PBEsol calculations in the unnamed code, one candidate at a time, are used to find which of 14 crystals of space group P3m1 that contain phosphorus has a density of 4.75 g/cm³ to within 0.10 g/cm³.

The table lists the mean atomic mass, known beforehand, for each candidate.

```
candidate   mean atomic mass (u)
Al2BiP                     73.48
Li3Ag3AsP                  56.29
Al6Sb2AsP3                 47.77
Ga2InBi2P                 117.20
In3As2P                    87.55
AlGaSbP                    62.36
In2PN                      68.66
Ga2InSb2P                  88.13
GaSbP2                     63.36
Ga8As7P                    69.58
AlGa2P3                    43.23
Al4SbAs2P                  51.31
In4PN3                     66.53
Ga2InAs2P                  72.51
```

The choice of candidates follows a trend seen earlier for crystals of space group P3m1 that contain phosphorus. Those with a higher mean atomic mass mostly have a higher density. In3As2P is calculated first and gives 5.33 g/cm³. Too high, so a crystal with a lower mean atomic mass is next: Al2BiP (mean atomic mass 73.48 u). It gives 4.76 g/cm³. The result is close enough to 4.75 g/cm³, and the search ends with this crystal.